Search over biaxial strain in the (001) plane for a target volume per atom in Ti2Cd (I4/mmm)

Calculations with r2SCAN in the unnamed plane-wave code serve to locate the biaxial strain in the (001) plane at which Ti2Cd (I4/mmm) reaches a volume per atom of 18.176 Å³, within 0.020 Å³. Only the settings -0.8, 0, +0.8 and +1.6 % were available for the runs.

A first run is made at +0.8 % and gives 18.337 Å³. With the value too high, the choice of the next setting follows from the fact that stretching a crystal usually gives it more volume. It is -0.8 %, with a result of 17.983 Å³. Linear estimation from the last two runs gives about +0.07 %. At 0 %, the closest setting available, the result is 18.166 Å³. Here the target of 18.176 Å³ is met within the tolerance, after three runs in total.